Tuning the band gap of NaLiO (P4/nmm) by biaxial strain in the (001) plane

We want to find the biaxial strain in the (001) plane at which NaLiO (P4/nmm) has a band gap of 3.332 eV, to within 0.009 eV. The calculations are done with WC in Quantum ESPRESSO. The runs can only be carried out at the following settings: -2.4, -1.6, -0.8 and 0 %.

At 0 %, the first calculation gives 3.220 eV. The first run used a setting at one end of the available range, and its result came out too low. Only settings on one side are left to try, so the next run uses -1.6 %. It gives 3.316 eV. Since the last step moved toward the target but fell short, we continue in the same direction to -2.4 %, which yields 3.360 eV. The target of 3.332 eV is enclosed by the results for -2.4 % and -1.6 %, two neighbouring settings, but the tolerance is met by neither. The nearer result belongs to -1.6 % and is 3.316 eV. If one joins the two results by a straight line, it crosses the target at about -1.89 %.